This page records a search among 11 crystals of space group P-3m1 for a bulk modulus of 105 GPa, within 9 GPa. Each candidate is calculated in turn with PET-OMAD-S in UPET. Values of volume per atom, known for each candidate from previous calculations, are summarised in the following table.

| candidate | volume per atom (Å³) |
|---|---|
| ZrHf2C3 | 12.4 |
| AlAg | 16.3 |
| Al2InNi3 | 12.9 |
| BaGa2Au3 | 21.7 |
| Ga3Cu2 | 14.9 |
| HfMoN2 | 10.7 |
| HfMoC2 | 11.5 |
| ZrMo3N4 | 10.3 |
| TiMoN2 | 9.6 |
| ZrMoN2 | 10.8 |
| Sc3Rh2Ru | 16.0 |

The candidates were chosen with the help of a trend seen in earlier results for crystals of space group P-3m1: where the volume per atom is larger, the bulk modulus is mostly lower.

First, Sc3Rh2Ru is tried, giving 141 GPa. With the result above the target, AlAg is calculated next, as its volume per atom of 16.3 Å³ is larger. This yields 99 GPa. With this, the sought crystal is found, and no further candidates were calculated.